Picking one of the crystals that contain cobalt by its formation energy

Among 8 crystals that contain cobalt, we looked for one with a formation energy of 0.081 eV/atom, within 0.020 eV/atom. The formation energy was calculated with PBE in VASP, candidate by candidate.

The mean atomic mass was already known for every candidate. It is listed below.

```
candidate	mean atomic mass (u)
Mn2Co3Ni3 (P-4m2)	58
AlInCo4Ru2 (R-3m)	72
VCo2Ni2Si3 (Pm)	46
CoIr2Si6 (Immm)	68
V10CoBiSb4 (I422)	79
In4CdCo (I4/mcm)	105
CrCo2BSb (Cmcm)	60
NdY3Co16B4 (P6/mmm)	58
```

Among crystals that contain cobalt, a higher mean atomic mass had mostly gone with a higher formation energy in earlier results. We used this to choose.

First came AlInCo4Ru2. Its formation energy was 0.039 eV/atom. Too low. The next candidate needed a higher mean atomic mass. V10CoBiSb4 had 79 u and gave 0.029 eV/atom. V10CoBiSb4 did not follow the rule. Its result moved away from the target. Mean atomic mass alone did not decide the outcome. We continued. Since we are below the target, we move to a higher mean atomic mass. The candidate is In4CdCo (105 u), and it gives 0.071 eV/atom. This was the crystal we were looking for. The search stopped.